Finding the share of Si replaced by Sn that gives SiGe (zinc blende) the wanted Young's modulus

Using PET-OMat-S in UPET, we look for the share of Si replaced by Sn at which the Young's modulus of SiGe (zinc blende) equals 68.0 GPa to within 3.0 GPa. Keep in mind that calculations are available only at 0, 25, 50, 75 and 100 %, so the answer has to be one of these settings.

Starting at 50 %, we find 86.5 GPa.

The value is above the target. With only one point we cannot yet tell the direction, so we try 100 %, which gives 66.7 GPa. That is within the tolerance, which ends the search after two runs.